Using the unnamed code with r2SCAN, we search for the biaxial strain in the (001) plane at which the in-plane stress of TiO2 (I4_1/amd) comes to -4.6 GPa within 0.9 GPa. We can run calculations at -3, -1.5, +1.5 and +3 %, and at no other settings.

A first calculation at +1.5 % yields 4.6 GPa. So far the value is too high. Since more stretching needs more tensile stress, the next run moves to the side that this points to, with -1.5 %, and gives -4.4 GPa. With the result inside the tolerance around the target of -4.6 GPa, the search is complete.